My question here is simple: what biaxial strain in the (110) plane brings the band gap of ZnSnP2 (I-42d) to 0.940 eV, give or take 0.020 eV? To find out, I ran r2SCAN calculations in VASP 6.6.1. Only the following settings could be computed: 0, +1, +2 and +3 %.

I started at 0 % and got 1.268 eV. At the edge of the available range, the first setting gives a value above the target. The search is thus restricted to one side. Setting +1 % is tried next and yields 1.111 eV. Drawing a straight line through the last two results, I expect the target near +2.1 %. I ran the closest available setting, +2 %, and got 0.948 eV. Since this is within the tolerance, there was no need for another run.